Searching crystals that contain strontium for a target elastic constant C11

This search asks which of 8 crystals that contain strontium has an elastic constant C11 of 315 GPa to within 7 GPa. Candidates are calculated one by one with SevenNet-l3i5, using SevenNet 0.13.0. Earlier calculations give the formation energy for every candidate, as listed here.

| candidate | structure | formation energy (eV/atom) |
|---|---|---|
| BaSrTaInO6 | F-43m | −2.66 |
| Sr2HfPbO6 | P4/mmm | −2.49 |
| Sr2CaRu3O9 | P4/mmm | −1.70 |
| BaSrZr2O6 | Fm-3m | −3.21 |
| Ba2SrHf3O9 | P4/mmm | −3.38 |
| Sr3Nb2SnO9 | P4/mmm | −2.56 |
| SrMg2N2 | P4mm | −0.62 |
| SrSc2HfGe2 | I4mm | −0.47 |

Earlier work on crystals that contain strontium shows that their elastic constants C11 mostly fall as their formation energies grow, so the formation energy of a candidate is a fair guide to its elastic constant C11.

For SrSc2HfGe2, the first candidate, the elastic constant C11 is 89 GPa.

That falls short. A crystal with a lower formation energy is next, namely BaSrZr2O6 at −3.21 eV/atom, giving 302 GPa.

From the last two results, a linear estimate suggests a formation energy of about −3.38 eV/atom. We take Ba2SrHf3O9, the nearest remaining crystal at −3.38 eV/atom, and get 317 GPa.

This crystal meets the target of 315 GPa, so the search stops after three runs.